Target: a mean nearest-neighbour distance of 2.7301 Å for WMo3Te8 (Pm), within 0.0005 Å. The biaxial strain in the (001) plane is varied. Runs use PBE+D3(BJ) in GPAW. Runs are available only at -1.5, 0, +1.5 and +3 %.

At 0 %, the first run gives 2.7275 Å. Current value: too low. It is known that stretching a crystal usually moves its atoms apart. That points to +1.5 %, which gives 2.7302 Å. This is within the tolerance. The search ends. Interpolating between the runs gives about +1.44 % for exactly 2.7301 Å.